Using r2SCAN+D3(BJ) in the unnamed plane-wave code, we search for the biaxial strain in the (001) plane at which the mean nearest-neighbour distance of GaAlN2 (P-4m2) lies within 0.001 Å of 1.900 Å. Runs are available only at -2, -1, 0, +1 and +2 %, and no intermediate settings may be used.

Starting at +2 %, we find 1.912 Å. At this stage the value is too high. It is known that stretching a crystal usually moves its atoms apart, and so the setting 0 % should bring the value closer to the target. The run gives 1.900 Å. Since this is close enough to the target of 1.900 Å, no further runs are needed.